### Search for a target mean nearest-neighbour distance among crystals of four elements

Among 12 crystals of four elements, one with a mean nearest-neighbour distance of 2.086 Å, to within 0.020 Å, is sought. Each candidate is calculated in turn with SevenNet-l3i5 in SevenNet. The table lists the known mean atomic mass of every candidate.

| candidate | structure | mean atomic mass (u) |
|---|---|---|
| Mg2Al3InO8 | R-3m | 26.60 |
| KNa2AsO4 | I-42m | 28.00 |
| AlGaHg2O4 | P-3m1 | 70.24 |
| Zr2Hf2TiO10 | R-3m | 49.82 |
| ZrHfTiN3 | P3m1 | 59.93 |
| La2ScAlO6 | P4/mbm | 44.58 |
| SrMg2CO | P3m1 | 32.85 |
| HfTiSiC | R3m | 66.61 |
| Cu2HgSnSe4 | I-4 | 95.28 |
| Ba2CdWO6 | Fm-3m | 66.69 |
| Pb4TeSe2S | P2_1/m | 143.30 |
| YTi2Al3O9 | Cmmm | 27.31 |

The choice among crystals of four elements is guided by earlier results. Within crystals of four elements, a higher mean atomic mass mostly comes with a larger mean nearest-neighbour distance.

The search starts with Ba2CdWO6, which gives 2.199 Å. The target lies below this value, so Zr2Hf2TiO10, at a lower mean atomic mass of 49.82 u, is calculated next: 2.153 Å. Too high, so the search moves to a lower mean atomic mass. La2ScAlO6, with 44.58 u, gives 2.069 Å. This crystal meets the target of 2.086 Å, so the search stops here.